The minimum direct gap across crystals that contain arsenic and the search for a chosen value

The question addressed here is which of 10 crystals that contain arsenic has a minimum direct gap of 0.510 eV, within 0.090 eV. The minimum direct gap is calculated with rSCAN in GPAW for one candidate at a time.

The mean atomic mass of each candidate is already known and is listed in the table below.

```
candidate   structure  mean atomic mass (u)
AlGa5As6         P3m1                 68.76
In2AsP          P-4m2                 83.88
YAlAs2           P3m1                 66.43
GaB5As6          Pmm2                 47.78
Li3As           Fm-3m                 23.94
AlGaAsP          Pmm2                 50.65
Al3AsP2          P3m1                 36.30
Al4As3P          Amm2                 45.46
Al2InSbAs2      I-4m2                 73.40
AlAs         wurtzite                 50.95
```

Among crystals that contain arsenic, a higher mean atomic mass has mostly gone together with a smaller minimum direct gap in earlier results, which provides a guide for the search. Starting with AlGa5As6, the calculation gives a minimum direct gap of 1.063 eV. The result lies above the target, so the next candidate should have a higher mean atomic mass. This is In2AsP, whose mean atomic mass is 83.88 u, and it yields 0.513 eV. This is accordingly the crystal that the search set out to find.